Using UPET and PET-MAD-S 1.6, a series of runs was performed on SrCa2F6 (I4/mmm) to locate the biaxial strain in the (001) plane at which its density equals 3.51 g/cm³ within 0.01 g/cm³. Results can be obtained at -2, -1, 0, +1 and +2 %, but not at intermediate or further settings.

The value obtained at 0 %, the starting point, is 3.61 g/cm³. So far the value is too high. It is known that stretching a crystal usually lowers its density. The search therefore continues with +2 %, and the result is 3.51 g/cm³. This result is close enough to the target, within the stated tolerance, and the search ends at this point.